Screening films that contain antimony for a given ionisation energy

Among 12 films that contain antimony, we look for one with an ionisation energy of 5.104 eV, within 0.030 eV. Each candidate is calculated in turn with PBE in the unnamed code.

Earlier calculations give the band gap of each candidate:

| candidate | crystal structure | film | band gap (eV) |
|---|---|---|---|
| KSbSe2(001) | P2/c | 12.5 Å | 1.2 |
| BaSb2O6(11-20) | P-31m | 8.1 Å | 2.1 |
| In2SbP(11-20) | P3m1 | 13.3 Å | 0.5 |
| AlGaIn3Sb3N2(010) | Cm | 4.0 Å | 1.5 |
| In6SbAs2P3(10-10) | P31m | 13.0 Å | 0.7 |
| BiSb2I2Br(100) | P2_1 | 8.7 Å | 1.2 |
| GaInSb2(11-20) | R3m | 9.1 Å | 0.6 |
| AlIn4Sb3As2(11-20) | R3m | 4.5 Å | 1.3 |
| Ga3InSb4(11-20) | R3m | 11.2 Å | 0.5 |
| In2SbAs(100) | P-4m2 | 15.9 Å | 0.2 |
| Ga6Sb3AsP2(10-10) | P31m | 12.5 Å | 0.6 |
| In2BSb2P(11-20) | P3m1 | 8.4 Å | 0.3 |

The choice of candidate follows a pattern seen earlier for films that contain antimony. Where the band gap is larger, the ionisation energy is mostly higher as well.

We begin with In6SbAs2P3(10-10). Its ionisation energy comes out as 4.935 eV.

This is too low, so a crystal with a larger band gap is next: KSbSe2(001), with 1.2 eV. It gives 4.828 eV.

The calculation for KSbSe2(001) moved away from the target. The band gap is therefore not the only guide, but the search goes on. To raise the result, we choose AlGaIn3Sb3N2(010), whose band gap of 1.5 eV is larger. The calculation gives 5.094 eV.

This result lies within the tolerance, which identifies the crystal being searched for.